Target: a volume per atom of 14.466 Å³, within 0.100 Å³, among 8 crystals that contain hafnium. Candidates are computed in turn with SevenNet-l3i5 in SevenNet.

Already known for all candidates is the mean atomic mass:

| candidate | structure | mean atomic mass (u) |
|---|---|---|
| Zr2HfTiO8 | Amm2 | 44.7 |
| HfTiPb2O6 | P4/mmm | 73.7 |
| HfSn3O8 | P-42m | 55.2 |
| Sr2HfNbO6 | I4/m | 54.3 |
| ZrHfTiGeO8 | I-4 | 43.2 |
| ZrHf3N2 | Immm | 109.1 |
| HfSiC2 | R3m | 57.6 |
| SrHfTiSnO6 | Pmm2 | 52.9 |

Since a higher mean atomic mass has mostly meant a larger volume per atom for crystals that contain hafnium in earlier results, the next candidate is picked by its mean atomic mass.

1. Zr2HfTiO8 comes first. Its volume per atom is 11.270 Å³.
2. Since the result falls short of the target, the next candidate is chosen with a higher mean atomic mass. This is HfTiPb2O6, with a mean atomic mass of 73.7 u, and its calculation yields 13.425 Å³.
3. The result is too low. Next comes ZrHf3N2, whose mean atomic mass is higher (109.1 u). It gives 15.757 Å³.

Outcome: none. By the search rule and the results so far, the mean atomic mass should lie between 73.7 u and 109.1 u. No remaining candidate has a mean atomic mass in that interval. The nearest value came from HfTiPb2O6 (13.425 Å³).